Which of 12 films with (010) faces that contain sulfur has an ionisation energy of 5.112 eV, within 0.070 eV? Candidates are calculated one at a time with PBEsol in GPAW.

Known band gaps of the candidates, taken from earlier calculations:

| candidate | crystal structure | film | band gap (eV) |
|---|---|---|---|
| Rb2S(010) | Pnma | 5.0 Å | 1.273 |
| Cu2SnS3(010) | Cc | 11.4 Å | 0.000 |
| SnS(010) | Pnma | 8.0 Å | 1.054 |
| Al3GaS6(010) | Cm | 7.2 Å | 1.462 |
| ZnSiS3(010) | Cc | 16.7 Å | 1.691 |
| Cs2HfS3(010) | P2_1/m | 7.7 Å | 2.504 |
| AlGaS3(010) | C2/m | 3.6 Å | 1.473 |
| InBiS3(010) | P2_1/m | 3.9 Å | 2.087 |
| ZnCd2Hg2S5(010) | Cm | 6.1 Å | 1.439 |
| CsSO2F(010) | Pnma | 9.5 Å | 4.038 |
| Cd4Se3S(010) | Cm | 10.6 Å | 1.452 |
| NaLiS2(010) | C2/m | 9.2 Å | 1.268 |

Within films with (010) faces that contain sulfur, earlier results mostly pair a larger band gap with a higher ionisation energy. The selection follows this. First candidate: ZnCd2Hg2S5(010), with an ionisation energy of 5.745 eV. The result lies above the target, so the search moves to a smaller band gap. SnS(010), at 1.054 eV, gives 5.131 eV. Found it. This crystal meets the tolerance after two runs.